We look among 11 crystals of space group P6_3mc that contain oxygen for one whose density is 5.002 g/cm³, to within 0.100 g/cm³. Each candidate is calculated separately with PBE in Quantum ESPRESSO 7.5.

The mean atomic mass of every candidate is already known:

| candidate | mean atomic mass (u) |
|---|---|
| Li2SO | 15.48 |
| AlPO4 | 20.33 |
| CdHBrO | 52.33 |
| Ba3AlPO7 | 48.49 |
| HfSiO4 | 45.10 |
| Ba3GaPO7 | 52.06 |
| CaHClO | 23.13 |
| Li2V3MnO8 | 24.97 |
| Ba3BPO7 | 47.15 |
| LiCoO2 | 24.47 |
| AlNO4 | 17.50 |

In earlier results for crystals of space group P6_3mc that contain oxygen, mean atomic mass and density mostly rise together: a higher mean atomic mass, a higher density. That tells us where to look.

We start with LiCoO2, which gives 4.891 g/cm³. The result is below the target, so we move to a higher mean atomic mass. Li2V3MnO8 has 24.97 u and gives 4.141 g/cm³. The result for Li2V3MnO8 moved away from the target, against the rule of thumb. So the mean atomic mass is not all that counts. The search goes on. Since that is too low, we pick a crystal with a higher mean atomic mass, namely HfSiO4 at 45.10 u. It gives 3.217 g/cm³. HfSiO4 moves us away from the target instead of toward it. The mean atomic mass alone does not settle it. We go on searching. Since that is too low, we pick a crystal with a higher mean atomic mass, namely CdHBrO at 52.33 u. It gives 4.974 g/cm³. So this is the crystal we were looking for.